### Finding the biaxial strain in the (11-20) plane that gives TiAl (WC type) a chosen in-plane stress

Which biaxial strain in the (11-20) plane gives TiAl (WC type) an in-plane stress of 2.90 GPa, within 0.30 GPa? Calculations with PET-OMat-S, carried out in UPET 0.3.1, settle this. Runs can be carried out at -1.6, -0.8, +0.8 and +1.6 %, and at no other setting.

The initial run is made at +0.8 % and gives 1.42 GPa.

The value so far is too low. It is known that more stretching needs more tensile stress. The next run therefore uses +1.6 %, which gives 2.70 GPa.

This result is within the tolerance. No further run is needed.